**Minimum direct gap as a selection criterion for crystals that contain aluminium**

The task is to find, among 10 crystals that contain aluminium, one with a minimum direct gap of 2.87 eV to within 0.10 eV. Candidates are calculated one by one with PBEsol in VASP.

For each candidate, the volume per atom has already been calculated. The values are as follows.

| candidate | structure | volume per atom (Å³) |
|---|---|---|
| AlCdAgTe3 | Cm | 31.4 |
| AlGa2AsP2 | Cm | 21.0 |
| ZnAlAsSe | R3m | 22.6 |
| TaAlO4 | C2/c | 9.4 |
| Y3AlSi6N8O6 | Cm | 11.4 |
| La2AlGaO6 | P4/mmm | 11.1 |
| Y2Sc2AlN5 | Cm | 12.1 |
| Al3In5As4P4 | Cm | 24.7 |
| ScAl4InN6 | P3m1 | 11.9 |
| Al5GaSb6 | P31m | 29.2 |

In earlier results for crystals that contain aluminium, those with a larger volume per atom have mostly shown a smaller minimum direct gap. The search makes use of this. Starting with AlGa2AsP2, one obtains 1.57 eV. With the result below the target, Y3AlSi6N8O6 follows, having a volume per atom of 11.4 Å³, which is smaller. Its result is 2.82 eV. The result falls within the tolerance of the target, so this is the crystal being sought.